## Tuning the maximum zone-centre phonon frequency without LO shift of Si3SnC4 (P-43m) by strain along [111] under uniaxial stress

The question is at which strain along [111] under uniaxial stress the maximum zone-centre phonon frequency without LO shift of Si3SnC4 (P-43m) comes to 833.19 cm⁻¹ to within 1.00 cm⁻¹. It is answered by calculations with r2SCAN in the unnamed code. The available settings are limited to -3.6, -2.4, -1.2 and 0 %, and each run uses one of these.

The first run is made at -1.2 % and gives 816.02 cm⁻¹.

With the result below the target and only one point available, a probe at -3.6 % follows and yields 833.44 cm⁻¹.

With this result inside the tolerance, the search is concluded.